For AlInAs2 (P-4m2), the question is which biaxial strain in the (001) plane brings the band gap to 1.25 eV, within 0.01 eV. This is answered by calculations with G0W0@PBE in VASP. The calculations start from structures that had been relaxed with PBEsol. Runs are limited to -2.4, -1.2, 0, +1.2 and +2.4 %, and no intermediate settings are available.

We begin at 0 %, which gives 1.36 eV. This is too high, and a single run does not show which way to go, so a second run is made at +1.2 %. It gives 1.31 eV.

A straight line through the last two runs reaches the target at about +2.6 %. The nearest available setting is +2.4 %, which gives 1.25 eV. This lies within the tolerance, and the search is complete after three runs in total.